## Pressure as a control parameter for the volume per atom of YRh2Si2 (I4/mmm)

For YRh2Si2 (I4/mmm), the pressure is sought at which the volume per atom comes to 16.279 Å³, with a tolerance of 0.030 Å³. The runs are r2SCAN calculations performed in VASP. Calculations can be carried out only at 0, 2, 4 and 6 GPa.

The initial run is made at 6 GPa and yields 15.724 Å³. The current value is too low. It is known that pressure lowers the volume per atom. The search therefore moves to 2 GPa, which yields 16.069 Å³.

A straight line through the last two runs reaches the target at about −0.4 GPa. The nearest available setting, 0 GPa, gives 16.260 Å³. Since this is within the tolerance, the search terminates here, having required three runs.